A band gap of 2.45 eV, within 0.09 eV, is the target for a search among 8 crystals that contain iron. The calculations use G0W0@PBE in VASP 6.6.1, one candidate after another. All structures come from an earlier relaxation with PBE. For each candidate, the mean atomic mass is already available:

```
candidate     structure  mean atomic mass (u)
NbFeSb     half-Heusler                  90.2
Mg2FeH6           Fm-3m                  12.3
FeP2               Pnnm                  39.3
Zr2Fe2AsI           R3m                  82.7
Sr2FeH6           Fm-3m                  26.3
FeSe2              Pnnm                  71.3
FeAs2              Pnnm                  68.6
NbAlFe2         Heusler                  57.9
```

The search is guided by a trend seen in earlier results for crystals that contain iron: where the mean atomic mass is higher, the band gap is mostly smaller.

The calculation for Mg2FeH6 comes first and yields 2.89 eV. The value is too high. With a higher mean atomic mass of 26.3 u, Sr2FeH6 is next and gives 2.40 eV. Its result meets the target of 2.45 eV within the tolerance, and the search among the crystals ends.